The question considered here is which of 8 crystals that contain fluorine has an effective electron mass of 0.55 mₑ, within 0.02 mₑ. The effective electron mass is calculated for one candidate at a time with r2SCAN in the unnamed plane-wave code.

Previous calculations have established the band gap of all candidates. The values are collected in the table that follows.

```
candidate    structure  band gap (eV)
Li2GeF6           P321           7.55
Li2PbF6           P321           4.14
Li6SiSn2F18         P3           6.61
Li2SnF6           P321           6.44
SrCaF4          P4/mmm           7.60
Li6Si2SnF18         P3           7.08
Li2SiF6           P321           9.58
CaF2          fluorite           8.03
```

The choice follows a trend seen in earlier results for crystals that contain fluorine, in which a larger band gap mostly goes with a smaller effective electron mass.

The first candidate is Li2GeF6, for which the effective electron mass comes out as 0.81 mₑ. This is too high, so a crystal with a larger band gap is taken next: CaF2, whose band gap is 8.03 eV. It gives 0.56 mₑ. Since this result is within the tolerance, the crystal in question is the one looked for.